### Tuning the mean nearest-neighbour distance of ZrMoCS (P-6m2) by biaxial strain in the (0001) plane

For ZrMoCS (P-6m2) we search for the biaxial strain in the (0001) plane that gives a mean nearest-neighbour distance of 2.3215 Å within 0.0010 Å. Each run is a PBEsol calculation in VASP 6.6.1. Calculations can be done at -0.5, 0, +0.5 and +1 %, and at no other setting.

Our first setting is 0 %. It gives 2.3196 Å. Our last value was too low, and since stretching a crystal usually moves its atoms apart, we know where to look next. The run at +1 % gives 2.3293 Å.

One run at 0 % and one at +1 % enclose the target, so we try +0.5 % between them. The result is 2.3244 Å. The search ends without a match. The target of 2.3215 Å lies between the results for 0 % and +0.5 %, which are neighbouring settings, but neither result is within the tolerance. The closer one is 0 %, with 2.3196 Å. A straight line between the two results reaches the target at about +0.20 %.